The target is a c-axis Drude plasma energy of 1.514 eV for LuAuGe (P6_3mc), with an accepted deviation of 0.010 eV. The required pressure is found from a series of PBEsol calculations in the unnamed plane-wave code. Calculations can be performed only at 0, 4, 8 and 12 GPa.

Starting at 0 GPa, the first result is 1.290 eV. Because the first run was placed at the end of the available range and its value was too low, the search is restricted to the settings on one side. The next run uses 4 GPa, and 1.438 eV is obtained. The direction of the last step was correct, but its size was too small. A further step to 8 GPa gives 1.512 eV. The target is thereby met within the tolerance, so no further runs are made.